We wanted to find the biaxial strain in the (001) plane at which the in-plane stress of Al2WMo (C2/m) came to 4.12 GPa, within 0.80 GPa, and answered this with PET-MAD-S 1.6 calculations in UPET. The available settings were -2, -1, +1 and +2 %, and no calculations were made between or beyond them.

A first run was made at -2 %. It gave -8.33 GPa. Given a value that was too low, and given that more stretching needs more tensile stress, the search moved to +1 %. The calculation returned 3.90 GPa. The value was within the tolerance of the target, which ended the search.